The aim is to find the share of Se replaced by Te at which PdSeS (Pca2_1) has a mean nearest-neighbour distance of 2.370 Å, to within 0.006 Å. Runs are made with PBEsol in VASP 6.6.1. The calculations are limited to 0, 25, 50, 75 and 100 %, and no other settings are possible.

A first calculation at 100 % gives 2.401 Å. Next run: 75 %, which gives 2.366 Å. It was chosen because the first run used a setting at one end of the range and gave too high a value, so all remaining candidates lie on one side.

The result falls within the tolerance. No further runs are needed. An interpolation of the runs gives about 77.9 % for exactly 2.370 Å.